## Selection of crystals that contain oxygen by effective electron mass

Which of 11 crystals that contain oxygen has an effective electron mass of 0.83 mₑ, within 0.07 mₑ? The effective electron mass is calculated for one candidate at a time with PBEsol in VASP. All calculations start from structures that had been relaxed with PBE. For each candidate, the band gap is known from earlier calculations. The values follow.

| candidate | band gap (eV) |
|---|---|
| Sr2TiPbO6 (I4/m) | 1.500 |
| ZrTi5N4O6 (Cm) | 1.584 |
| NbBO4 (I4_1/amd) | 2.542 |
| LaHfNO2 (Pmma) | 1.297 |
| Sc3BiO6 (R3) | 3.023 |
| MgZn2CdO4 (P-42m) | 0.720 |
| SiGe3N4O2 (P1) | 3.033 |
| Li4Ag4S3O (Imm2) | 1.266 |
| MgZnCdO3 (P3m1) | 0.444 |
| TiSiO4 (I4_1md) | 1.503 |
| SiGeSn2O8 (C2/m) | 1.054 |

Among crystals that contain oxygen, those with a larger band gap mostly have a larger effective electron mass. The search uses this as a guide.

First candidate: TiSiO4, with an effective electron mass of 1.88 mₑ.

Too high. MgZn2CdO4 is chosen next for its smaller band gap of 0.720 eV. The result is 0.16 mₑ.

By a straight line through the last two results, the target lies at a band gap of about 1.025 eV. Among those not yet calculated, SiGeSn2O8 is closest, with 1.054 eV. Its result is 0.21 mₑ.

The result is below the target. The next candidate should have a larger band gap. Sr2TiPbO6, at 1.500 eV, gives 0.39 mₑ.

Search closed without a match after four runs. The results so far and the search rule put the wanted band gap between 1.500 eV and 1.503 eV. No untried candidate has a band gap in that interval. The closest result was that of Sr2TiPbO6, at 0.39 mₑ.